Runs with GFN1-xTB in tblite are used to determine the biaxial strain in the (0001) plane at which SiGe2Sn (P31m) has a density of 4.82 g/cm³, within 0.02 g/cm³. The settings open to calculation are limited to -3, -1.5, 0, +1.5 and +3 %.

Starting at 0 %, the result is 4.73 g/cm³. At this stage the result is too low. It is known that stretching a crystal usually lowers its density, so the search moved to -3 %, which gave 4.91 g/cm³. A linear estimate from the last two runs puts the target at roughly -1.5 %. The closest setting available is -1.5 %, and it gives 4.82 g/cm³. The result is within the tolerance, and no further runs are needed.